Using UPET with PET-OMAD-S, we search for the pressure at which SiGeSn2Se8 (P-1) has a mean nearest-neighbour distance of 2.5154 Å, to within 0.0009 Å. Runs can be done at 0, 1, 2 and 4 GPa, but not at any setting in between or beyond.

At 0 GPa, the first result is 2.5190 Å.

The current result is too high. Given that pressure usually brings the atoms closer together, the setting 1 GPa is the sensible next step, and it yields 2.5151 Å. This result is close enough, so no further runs are needed.